We want the biaxial strain in the (0001) plane at which AlGa5N6 (P31m) has a minimum direct gap of 2.08 eV, to within 0.01 eV, and we find it with optB88-vdW calculations in SIESTA. The crystal structures were relaxed beforehand with PBE, a different method from the one used for these values. The possible settings are -0.75, 0, +0.75 and +1.5 %. Runs at other values are not an option.

We start at 0 % and get 2.16 eV. It is too high so far, but one run alone cannot tell us which way to move. A second run at −0.75 % gives 2.21 eV. On a straight line through the last two points, the target sits at about +1.20 %. The closest setting available is +1.5 %, with a result of 1.97 eV. Drawing a straight line through the last two results puts the target near +0.47 %. We take +0.75 %, the closest setting on offer, and get 2.08 eV. This meets the target of 2.08 eV within the tolerance, so no further runs are needed. In all, the search took four runs.